### Search among crystals of three elements for a prescribed effective hole mass

Target: an effective hole mass of 1.9 mₑ within 0.1 mₑ, among 9 crystals of three elements. Each candidate was calculated individually with r2SCAN using VASP. Earlier calculations give the following values of the band gap for the candidates.

```json
[
  {"candidate": "SrCO3 (R-3c)", "band gap (eV)": 5.3},
  {"candidate": "Y2Mg3As4 (P-43m)", "band gap (eV)": 1.6},
  {"candidate": "Zn3CdO4 (P-4m2)", "band gap (eV)": 0.6},
  {"candidate": "Cd5Te4S (R3m)", "band gap (eV)": 0.7},
  {"candidate": "CdHg5S6 (P1)", "band gap (eV)": 1.6},
  {"candidate": "HfSnO4 (P-4m2)", "band gap (eV)": 2.6},
  {"candidate": "Ce2HfO6 (P-3m1)", "band gap (eV)": 1.9},
  {"candidate": "Zr3SnO8 (Immm)", "band gap (eV)": 3.2},
  {"candidate": "Ca4H7F (P-43m)", "band gap (eV)": 1.5}
]
```

Among crystals of three elements, a larger band gap has mostly gone with a larger effective hole mass in earlier results, and the selection was made accordingly.

The search starts with HfSnO4, which gives 1.7 mₑ. This is below the target, so a crystal with a larger band gap was chosen next: Zr3SnO8, whose band gap is 3.2 eV. It gives 1.9 mₑ. With this result within the tolerance, the search is complete. It required two runs.